What strain along [010] under uniaxial stress brings the volume per atom of ScAlO3 (C2/m) to a target value

Which strain along [010] under uniaxial stress brings the volume per atom of ScAlO3 (C2/m) to 10.38 Å³, give or take 0.01 Å³? The calculations below, done with rigid-ion Morse in LAMMPS, settle it. As for the grid, it covers -3, -2, -1 and 0 % and nothing in between, since no other settings could be run.

First try: 0 %, which gives 10.42 Å³.

So far the result is too high, and stretching a crystal usually gives it more volume. That points to -1 %, and running it gave 10.36 Å³.

In the end no available setting works. The target, 10.38 Å³, lies between the results of the neighbouring settings -1 % and 0 %, and both fall outside the tolerance. -1 % is closest, at 10.36 Å³, and a straight-line estimate between the two puts the target near -0.7 %.